At which strain along [1-100] under uniaxial stress does the volume per atom of MgZn3O4 (P3m1) reach 11.57 Å³, within 0.01 Å³? We answer this with PET-OMAD-S+D3(BJ) calculations in UPET. Our choice is restricted to -1.6, -0.8, 0, +0.8 and +1.6 %, because these are the only settings at which a run can be done.

At +1.6 %, the starting point, the result is 11.65 Å³.
So far the result is too high. We know that stretching a crystal usually gives it more volume, and this tells us which side to move to. The next setting is +0.8 %, and it gives 11.63 Å³.
A linear estimate from the last two runs puts the target near -1.60 %. We run at -1.6 %, the closest available setting, and get 11.56 Å³.
Since this lies within the tolerance, we stop here.